To find the biaxial strain in the (0001) plane that brings the static permittivity of Al2O3 (R-3c) to 11.2 within 0.1, runs with PBEsol in VASP are made at several settings. Runs could be performed at 0, +0.75, +1.5 and +2.25 % and at no other settings.

The first run, at 0 %, gives 10.2.
With the first run placed at the extreme end of the range and its result too low, the search could only move in one direction. +0.75 % was therefore tried next, giving 10.5.
Drawing a straight line through the last two results puts the target near +2.50 %, so the next run is at +2.25 %, the closest setting available. It gives 11.2.
The result falls within the tolerance, which concluded the search.